A crystal with a band gap of 0.7 eV (tolerance 0.1 eV) is sought among 9 crystals that contain iodine. Each candidate is calculated in turn, using optB88-vdW in CP2K 2026.2. The mean nearest-neighbour distance of each candidate, taken from earlier calculations, is listed below.

| candidate | mean nearest-neighbour distance (Å) |
|---|---|
| SnPbI4 (R-3m) | 3.282 |
| KScI2N2 (P4/mbm) | 2.330 |
| WMoP2I2 (Pmc2_1) | 2.549 |
| NaScI2N2 (P4/mbm) | 2.297 |
| AuI (P4_2/ncm) | 2.709 |
| CsRbIBr (P4/mmm) | 3.638 |
| HgPI2N (Amm2) | 2.262 |
| CsSnI2Br (Pmmm) | 3.298 |
| SrPbSbI (R3m) | 3.232 |

In earlier results for crystals that contain iodine, the band gap is mostly larger where the mean nearest-neighbour distance is larger. This was taken as a guide for the search among crystals that contain iodine.

First run, SnPbI4: band gap 2.0 eV.

Too high. Next is AuI, whose mean nearest-neighbour distance is smaller (2.709 Å). Result: 1.2 eV.

The target corresponds, by a straight line through the two latest results, to a mean nearest-neighbour distance of about 2.351 Å. KScI2N2 is closest at 2.330 Å. It gives 0.0 eV.

Linear estimate: mean nearest-neighbour distance about 2.551 Å. The closest remaining candidate is WMoP2I2, at 2.549 Å. Result: 0.0 eV.

End of search, target 0.7 eV. The mean nearest-neighbour distance of the wanted crystal is placed between 2.549 Å and 2.709 Å by the results so far and by the guiding rule. None of the remaining candidates has a mean nearest-neighbour distance in this interval. Of the crystals computed, AuI came closest, with 1.2 eV.